At which biaxial strain in the (0001) plane does the density of ReMoSeS3 (P3m1) reach 7.162 g/cm³, within 0.008 g/cm³? I answered this with PBE+D3(BJ) calculations in VASP 6.6.1. Runs are possible at 0, +0.5, +1 and +1.5 % and at no other settings.

I began with 0 % and got 7.224 g/cm³. The result so far is too high. Since stretching a crystal usually lowers its density, I moved to +1 %, which gives 7.142 g/cm³. Since 0 % and +1 % bracket the target, the next run is at +0.5 %, between them, giving 7.184 g/cm³. Result of the search: no setting fits. 7.162 g/cm³ falls between the results for the neighbouring settings +0.5 % and +1 %, outside the tolerance of both. Closest is +1 % (7.142 g/cm³). A straight line through the two results crosses the target at about +0.76 %.